This search finds the share of In replaced by Al that brings the volume per atom of InSe (R3m) to 29.852 Å³, with a tolerance of 0.200 Å³. All runs were done with rev-vdW-DF2 in VASP 6.6.1. For this question, the choice is limited to 0, 25, 50, 75 and 100 %, since those are the only settings at which runs are possible.

Starting at 25 %, we obtain 28.591 Å³.
Too low. One run is not enough to know which way to go, so the next run is at 0 %. It gives 29.851 Å³.
This is acceptably close to the target of 29.852 Å³, so the search is complete.